# Finding a suitable minimum direct gap among crystals that contain indium

Here the question is which of 10 crystals that contain indium reaches a minimum direct gap of 0.33 eV, within 0.06 eV. The candidates are calculated with PBE+D4 in CP2K 2026.2, one at a time.

Earlier calculations already give the formation energy of each candidate, as listed in the table below.

\begin{tabular}{lrr}
\hline
candidate & structure & formation energy (eV/atom) \\
\hline
In4TeSe2S & P3m1 & -0.46 \\
NaCaIn3P4 & P-43m & -0.32 \\
In2SeS & P-6m2 & -0.56 \\
Al2GaInSb4 & Pm & -0.07 \\
In2SiO5 & Pnma & -1.99 \\
GaInTe2 & P-6m2 & -0.28 \\
GaInSeS & P3m1 & -0.58 \\
Al2GaInN4 & Pm & -0.89 \\
AlInSbAs & Pmm2 & -0.16 \\
In3AsP2 & Imm2 & -0.19 \\
\hline
\end{tabular}

In earlier results for crystals that contain indium, the formation energy and the minimum direct gap have mostly moved in opposite directions, so that a higher formation energy usually means a smaller minimum direct gap. We follow this pattern when choosing the next candidate. The first candidate is GaInTe2, with a minimum direct gap of 0.19 eV. That is too low, so the next candidate should have a lower formation energy: In4TeSe2S, at -0.46 eV/atom. It gives 0.23 eV. A straight line through the last two results puts the target at a formation energy of about -0.91 eV/atom. Of the remaining candidates, Al2GaInN4 comes nearest, with -0.89 eV/atom, and gives 1.69 eV. A linear estimate from the two most recent results suggests a formation energy of roughly -0.49 eV/atom. The closest candidate left is In2SeS, at -0.56 eV/atom, which yields 0.37 eV. That is close enough to 0.33 eV, and the search ends with this crystal.